The question is which of 11 crystals that contain niobium has a formation energy of -0.7721 eV/atom, within 0.0300 eV/atom. We calculate the formation energy one candidate at a time, with PBE+D3(BJ) in GPAW 26.7.0.

From earlier calculations we already know the volume per atom of every candidate. They are collected here.

```
candidate   structure  volume per atom (Å³)
NbS2        CdI2 type                 18.22
NbTe2       CdI2 type                 24.78
NbMo3Se8         Pmm2                 19.90
NbAlAs2Cl2       P2/m                 20.05
NbSbP2Cl2        P3m1                 21.34
Nb2W2Se7S        P3m1                 20.08
Nb3MoSe3S5         Pm                 19.20
Nb2TeSe3        P-3m1                 21.47
Nb2W2Se5S3         Pm                 19.52
NbMoSe4         P-6m2                 20.36
NbMoS4           Pmmn                 17.89
```

Earlier results for crystals that contain niobium show that those with a larger volume per atom mostly have a higher formation energy, and this guides the choice.

1. The first candidate is NbTe2, and its formation energy comes out as -0.4313 eV/atom.
2. We are above the target, so we move to a smaller volume per atom and take Nb2TeSe3 (21.47 Å³). The result is -0.7554 eV/atom.

This crystal satisfies the requirement, and we can stop after two runs.